Sought is the biaxial strain in the (001) plane at which Pt2SiGe (Pmc2_1) has a volume per atom of 16.383 Å³, within 0.020 Å³. Calculations with PBE in CP2K 2026.2 are used. Results can be obtained at -1, 0, +1 and +2 % and at no intermediate or additional settings.

The first run, at 0 %, gives 16.225 Å³. It is known that stretching a crystal usually gives it more volume. With the current value too low, +1 % was therefore chosen next, and 16.390 Å³ was obtained.

The target of 16.383 Å³ is thus met within the tolerance, and the search is concluded after two runs. Interpolation between the runs places exactly 16.383 Å³ at about +0.96 %.